**Finding the biaxial strain in the (001) plane that gives ZnF2 (rutile) a chosen volume per atom**

My aim was to find the biaxial strain in the (001) plane for which the volume per atom of ZnF2 (rutile) comes to 12.040 Å³ with an accuracy of 0.020 Å³. I did this with PBEsol in VASP. Runs were possible only at 0, +1, +2 and +3 %, so I had to choose from these values.

The first calculation was at 0 %, and the result was 11.658 Å³. Because stretching a crystal usually gives it more volume, and my value was too low, I tried +2 % next and obtained 11.913 Å³. A linear estimate from the last two runs put the target at about +3.0 %. I could not use that value exactly, so I ran +3 % instead and obtained 12.052 Å³. The result is within the tolerance, which ended the search after three runs.

For reference, the table gives each of these runs in the sequence I ran them.

| strain (%) | volume per atom (Å³) |
|---|---|
| 0 | 11.658 |
| 2 | 11.913 |
| 3 | 12.052 |